# Solving for the biaxial strain in the (10-10) plane at which MgZn4O5 (R3m) reaches a target density

Task: find the biaxial strain in the (10-10) plane that brings the density of MgZn4O5 (R3m) to 5.25 g/cm³. The result may deviate by 0.01 g/cm³. We compute with rigid-ion Morse in LAMMPS 22 Jul 2025. We can run the calculation at -2, -1, 0, +1 and +2 %, and at no other setting.

We start at 0 %. The result is 5.17 g/cm³.

The value so far is too low. We know that stretching a crystal usually lowers its density. The next setting is therefore -2 %. It gives 5.26 g/cm³.

This is within the tolerance. The search ends.